For Sr3HfTiO7 (I4mm), runs with r2SCAN in VASP search for the biaxial strain in the (110) plane that brings the density to 5.889 g/cm³, within 0.009 g/cm³. At settings other than 0, +0.75, +1.5 and +2.25 %, no runs can be done.

With 0 % as the starting point, the value is 6.011 g/cm³. It is known that stretching a crystal usually lowers its density. With the current value too high, that points to +0.75 %, and the run there gives 5.951 g/cm³. By a linear estimate, the target lies at about +1.52 %. Running at the nearest setting, +1.5 %, yields 5.893 g/cm³. This falls within the tolerance, so the search for 5.889 g/cm³ ends with three runs.